The question here is at which pressure the volume per atom of MgO (rock salt) reaches 8.94 Å³, within 0.01 Å³, and calculations with r2SCAN+D4 in VASP 6.6.1 are used to answer it. The calculations, however, can be carried out only at the settings 0, 1.5, 3 and 4.5 GPa, and the answer must therefore be sought among these values.

We begin at 0 GPa, where the calculation gives 9.16 Å³. It is known that pressure lowers the volume per atom. With the current value too high, this fixes the side on which the search must continue, and the run with 1.5 GPa returned 9.08 Å³.

A linear estimate from the last two results places the target at about 4.1 GPa, so the next run is made at 4.5 GPa, the closest setting available, and gives 8.94 Å³. This lies within the tolerance, and the search ends here.